## Picking a crystal from crystals of space group F-43m by its effective hole mass

Which of 13 crystals of space group F-43m has an effective hole mass of 0.198 mₑ, within 0.040 mₑ? To find out, the effective hole mass is calculated with PBEsol in VASP 6.6.1, one candidate at a time. Each candidate's minimum direct gap has been calculated before, and those values are collected below.

| candidate | minimum direct gap (eV) |
|---|---|
| SiPb6O8 | 2.312 |
| Si5SnN8 | 3.390 |
| Li5PO | 0.746 |
| LiLu4ScS8 | 1.955 |
| HfSi4GeN8 | 3.192 |
| BaHfTiSnO6 | 2.515 |
| Li5AsO | 0.478 |
| TiSi5N8 | 3.174 |
| Mg4TiSnO8 | 2.958 |
| AlInAs2 | 0.595 |
| CsRbTlBiCl6 | 1.742 |
| SiGe5N8 | 1.909 |
| Al2AsP | 1.292 |

In earlier calculations on crystals of space group F-43m, a larger minimum direct gap has mostly been accompanied by a larger effective hole mass, which gives the search a sensible direction. For Si5SnN8, the first crystal tried, the result is 0.866 mₑ. Since the value is above the target, the search moves to a crystal with a smaller minimum direct gap, namely SiPb6O8 (2.312 eV), which gives 2.102 mₑ. SiPb6O8 breaks the rule of thumb by moving away from the target, so more than the minimum direct gap must be at work. The search continues nonetheless. Being too high, the result points towards a smaller minimum direct gap, so Li5AsO is tried next. Its minimum direct gap is 0.478 eV, and it yields 0.223 mₑ. This time the result is 0.223 mₑ, so Li5AsO meets the target after three runs.